Search among vanadium-doped crystals that contain oxygen for a target substitution energy

Which of 9 vanadium-doped crystals that contain oxygen has a substitution energy of -2.678 eV, within 0.200 eV? I calculated the substitution energy with PBE in the unnamed code, one candidate at a time. For each candidate, the change in volume per atom is already known from earlier calculations. I collect these values in the following table.

| candidate | crystal structure | defect | change in volume (%) |
|---|---|---|---|
| WMoO6 | P4mm | V-doped, cell of 32 atoms | -0.226 |
| GeO2 | C2/m | V-doped, cell of 36 atoms | 0.492 |
| HfSnO4 | I4_1/amd | V-doped, cell of 24 atoms | -2.342 |
| Zr3HfO8 | Pmm2 | V-doped, cell of 48 atoms | 0.092 |
| BaSr2Ti3O9 | P-3m1 | V-doped, cell of 45 atoms | -0.552 |
| Ti3WO8 | Cmmm | V-doped, cell of 24 atoms | -0.449 |
| Ba4Ti2PtO10 | Cmce | V-doped, cell of 34 atoms | -0.423 |
| ZrHfTi2O8 | Pmm2 | V-doped, cell of 24 atoms | -0.530 |
| GeSnO4 | Cmmm | V-doped, cell of 24 atoms | 0.383 |

For vanadium-doped crystals that contain oxygen, earlier results indicate that a larger change in volume per atom mostly goes with a smaller value of substitution energy, and I chose the candidates with this in mind.

I started with V-doped ZrHfTi2O8, which gives 2.468 eV. Since the result is too high, the next candidate has a larger change in volume per atom. I chose V-doped GeO2 (0.492 %), which gives -2.746 eV. This crystal meets the target of -2.678 eV, and I ended the search here.